At what share of O replaced by N does the lattice parameter a of TiNbO4 (Imm2) reach 3.8819 Å, within 0.0010 Å? We answer this with PBEsol calculations in VASP 6.6.1. Only a fixed set of settings can be run: 0, 6.25, 12.5 and 25 %.

The first try is at 0 %, and it gives 3.9067 Å.

The first run sat at one end of the settings, and the value was too high. There is nowhere to go but the other way. So the next run uses 6.25 %, which gives 3.9026 Å.

Good direction, but we need more. At 12.5 % the result is 3.8983 Å.

The value moved toward the target, but not all the way. The next setting is 25 %, further on. There we get 3.8822 Å.

That falls within the tolerance. We are done after four runs.

Below is a list of every run just described, kept in the order they were carried out.

| share replaced (%) | a (Å) |
|---|---|
| 0 | 3.9067 |
| 6.25 | 3.9026 |
| 12.5 | 3.8983 |
| 25 | 3.8822 |